We determine the share of N replaced by C at which the lattice parameter c of InN (wurtzite) reaches 5.737 Å, within 0.006 Å, using PBEsol calculations in VASP 6.6.1. Calculations are available only at 0, 5.56, 12.5 and 25 %.

We begin at 25 %, which gives 5.844 Å.

Because the first run, at the end of the range, produced a value above the target, the search continued on the only side left. The run at 5.56 % gave 5.739 Å.

With this, the search for 5.737 Å is complete after two runs.